Films with (100) faces: search by minimum direct gap

Problem: which of 15 films with (100) faces has a minimum direct gap of 2.5 eV within 0.1 eV? The minimum direct gap is calculated one candidate at a time with PBE in the unnamed plane-wave code. The table lists the mean nearest-neighbour distance of each candidate as obtained in earlier calculations.

| candidate | crystal structure | film | mean nearest-neighbour distance (Å) |
|---|---|---|---|
| HfGeO4(100) | Cmmm | 13.2 Å | 1.924 |
| GaIn2As2N(100) | Imm2 | 3.9 Å | 2.154 |
| B2Te5(100) | I4/m | 12.0 Å | 2.367 |
| BaCdPF(100) | P4/nmm | 8.7 Å | 2.583 |
| La4Se3N2(100) | Pnnm | 10.8 Å | 2.585 |
| Al2BN3(100) | Cmc2_1 | 8.9 Å | 1.691 |
| Ga2TeS2(100) | I4_1md | 14.5 Å | 2.383 |
| Si2GeC(100) | Pmn2_1 | 12.4 Å | 2.015 |
| LaAgSO(100) | P4/nmm | 12.3 Å | 2.447 |
| Lu2Si3N4O3(100) | P-42_1m | 3.8 Å | 1.775 |
| ZrSO(100) | P4/nmm | 19.9 Å | 2.342 |
| CsRb4Ca2As3(100) | I4/mmm | 5.5 Å | 3.278 |
| Li2GeO3(100) | Cmc2_1 | 14.5 Å | 1.815 |
| TiWO5(100) | Pmn2_1 | 5.7 Å | 1.782 |
| Pb6Te2SeS3(100) | C2/m | 13.2 Å | 2.895 |

Rule from earlier results, limited to films with (100) faces: a larger mean nearest-neighbour distance mostly goes with a smaller minimum direct gap. This rule guides the choice. BaCdPF(100) is calculated first. Its minimum direct gap is 1.1 eV. Too low. Next: HfGeO4(100), with a smaller mean nearest-neighbour distance (1.924 Å). Result: 1.1 eV. The result falls short of the target. The next candidate has a smaller mean nearest-neighbour distance: Al2BN3(100) (1.691 Å), giving 2.7 eV. From a straight line through the two latest results, the mean nearest-neighbour distance sought is about 1.720 Å, so Lu2Si3N4O3(100), whose mean nearest-neighbour distance of 1.775 Å is nearest among those remaining, is calculated next. It gives 2.5 eV. The tolerance is met, and this crystal is the one looked for. The search took four runs.